### The mean nearest-neighbour distance of InAlSb2 (P-4m2) as a function of biaxial strain in the (001) plane

Using PET-MAD-S 1.6 in UPET, I searched for the biaxial strain in the (001) plane that brings the mean nearest-neighbour distance of InAlSb2 (P-4m2) to 2.7010 Å, within 0.0010 Å. The settings are limited to -2.25, -1.5, -0.75 and 0 %, so any run has to use one of them.

I began with a run at 0 % and got 2.7206 Å.

The current value is too high. Stretching a crystal usually moves its atoms apart, so I chose −1.5 % as the next setting. It gave 2.7078 Å.

A straight line through the last two runs reaches the target at about −2.30 %. The nearest setting available is −2.25 %, and it gave 2.7015 Å.

Since this lies within the tolerance, no further runs were needed. The search took three runs in total.